Runs with PBEsol in Quantum ESPRESSO 7.5 are used to find a crystal with a density of states near the Fermi level of 0.16 states/eV per atom, within 0.02 states/eV per atom. There are 14 films with (001) faces that contain nitrogen to choose from, and they are calculated one at a time.

The following table gives the mean nearest-neighbour distance of each candidate. The values come from earlier calculations.

```
candidate,crystal structure,film,mean nearest-neighbour distance (Å)
ZrTi4N5(001),Immm,7.6 Å,2.0133
Nb3CN2(001),Immm,9.4 Å,2.1233
Hf3C2N(001),I4/mmm,13.7 Å,2.2207
HfNb2CN2(001),Immm,14.1 Å,2.1602
Zr2HfN3(001),Immm,19.3 Å,2.2164
Ti2NbN3(001),I4/mmm,19.2 Å,2.0821
Zr2Ti3N5(001),C2/m,9.8 Å,2.0524
ZrHfN2(001),I4_1/amd,4.5 Å,2.1962
Hf2NbN3(001),Immm,9.5 Å,2.1675
Ti2N(001),I4_1/amd,6.6 Å,2.0335
Zr2N(001),rutile,4.9 Å,2.1180
Ti4VCN4(001),Immm,22.3 Å,2.0642
TiN(001),rock salt,6.3 Å,2.0413
InN(001),rock salt,4.6 Å,2.2886
```

The choice of candidates is guided by earlier results. For films with (001) faces that contain nitrogen, those with a larger mean nearest-neighbour distance mostly have a lower density of states near the Fermi level.

A first calculation for Zr2HfN3(001) yields a density of states near the Fermi level of 0.39 states/eV per atom. Too high a value calls for a larger mean nearest-neighbour distance. The next candidate is InN(001), at 2.2886 Å. The result is 0.09 states/eV per atom. The result is too low. So the search turns to a smaller mean nearest-neighbour distance. The choice is Hf3C2N(001), at 2.2207 Å. Its result is 0.16 states/eV per atom. The result matches the target of 0.16 states/eV per atom within the tolerance. The search ends with this crystal.